Question: at which biaxial strain in the (0001) plane does the volume per atom of NbMoSe3S (P3m1) reach 19.853 Å³, within 0.100 Å³? Calculations with rev-vdW-DF2 in CP2K are used to find out. The available settings are -3, -1.5, 0, +1.5 and +3 %, and no others can be run.

Starting at 0 %, the calculation gives 20.842 Å³. Stretching a crystal usually gives it more volume. With the value too high, that points to -1.5 % as the next setting. Result: 20.360 Å³. Drawing a straight line through the two latest results points to roughly -3.1 %. At -3 %, the nearest setting, the value is 19.891 Å³. With 19.891 Å³ at -3 %, the search ends.